This section finds the biaxial strain in the (010) plane that gives MgCd3Te4 (Cm) a density of 5.421 g/cm³, within 0.010 g/cm³. All runs used PBEsol as implemented in GPAW 26.7.0. Only -1.2, 0, +1.2 and +2.4 % are available as settings for the runs.

The first run, at 0 %, gives 5.365 g/cm³. It is known that stretching a crystal usually lowers its density. The result so far was too low, so the next setting was −1.2 %. This gave 5.426 g/cm³.

The result is close enough to 5.421 g/cm³, so no further runs were needed. From interpolation between the runs, we estimate that 5.421 g/cm³ is met exactly at about −1.10 %.